Which of 10 crystals of space group P3m1 has a volume per atom of 22.0 Å³, within 0.6 Å³? We answer this one candidate at a time. Each calculation uses PET-OMAD-S+D3(BJ) in UPET.

The table below lists the known mean atomic mass of each candidate.

```
candidate   mean atomic mass (u)
Al4TeSe2S                     53
Cd6TeSe3S2                    92
GaInP2                        62
GaInAs2                       84
Sc2AlInN4                     36
Al4TeSeS2                     47
GaInN2                        53
Mo2TeSe3                      93
Zn3Te2S                       81
GaInSb2                      107
```

We limit the rule to crystals of space group P3m1. For these, earlier results show that a higher mean atomic mass mostly means a larger volume per atom. The next candidate is chosen accordingly.

The search begins with Sc2AlInN4. It gives 13.2 Å³. The value falls short of the target. We pick a higher mean atomic mass. Zn3Te2S has 81 u and yields 24.1 Å³. The result lies above the target. So we move to a lower mean atomic mass. GaInP2, with 62 u, gives 22.1 Å³. This matches the target of 22.0 Å³. The crystal sought is found after three runs.